Finding the strain along [001] under uniaxial stress at which ZrTiPb2O6 (I4mm) reaches a target minimum direct gap

The task is to bring the minimum direct gap of ZrTiPb2O6 (I4mm) to 2.786 eV, within 0.007 eV, by changing the strain along [001] under uniaxial stress. Each run is a PBE calculation in Quantum ESPRESSO. We did not relax the structures again. They had been relaxed with PBEsol before. We can only run the calculation at 0, +0.8, +1.6 and +2.4 %. No other settings are available.

We start at 0 %. The result is 2.655 eV. The first setting lies at the end of the range. Its value is too low. So the search continues on the one side that is left, with +0.8 %. This gives 2.700 eV. The linear estimate from the last two runs is about +2.33 %. The closest setting we can use is +2.4 %. There the result is 2.790 eV. This meets the target. The search is over after three runs.